The question addressed is which of 10 crystals that contain tantalum has a band gap of 4.4 eV, within 0.2 eV. The band gap is calculated one candidate at a time with HSE06 in VASP. All calculations were performed on structures previously relaxed with r2SCAN.

The table below lists the known mean atomic mass of each candidate.

```
candidate           mean atomic mass (u)
Ta3NbP4 (C2)                        95.0
Ta2ZnO6 (P4_2/mnm)                  58.1
ScTaO4 (Cmmm)                       48.3
TiTaCN (R3m)                        63.7
La2TaNbO8 (C2)                      56.6
Li4TaNb3O12 (R3)                    34.0
TaNb2Al7Ni2 (Cm)                    56.1
YTaO4 (P-4m2)                       55.6
Li2Ta4O11 (R-3c)                    53.7
Ca3Ta2O8 (R-3m)                     46.9
```

Earlier results for crystals that contain tantalum show that those with a higher mean atomic mass mostly have a smaller band gap. This trend is used to guide the choice of candidates. A first calculation was made for La2TaNbO8, giving 5.3 eV. Since the result was too high, Ta2ZnO6 was chosen next for its higher mean atomic mass of 58.1 u. A value of 4.4 eV was obtained. The result matches the target, 4.4 eV, and this crystal is accepted. The search is completed after two runs.